For FeCo3Ni3Ru (P-4m2), which strain along [100] under uniaxial stress gives a density of 9.21 g/cm³ within 0.01 g/cm³? Calculations with PBE in VASP decide. Given: calculations can be carried out at -2, -1, 0, +1 and +2 % and at no intermediate or further setting.

The first run is at 0 % and gives 9.26 g/cm³. It is known that stretching a crystal usually lowers its density. With the value too high, the search moves to +1 %, which gives 9.24 g/cm³. By a straight line through the last two points, the target lies at about +2.5 %. Next run at +2 %, the nearest possible setting, gives 9.21 g/cm³. That meets the target of 9.21 g/cm³ within the tolerance, so no further run is needed.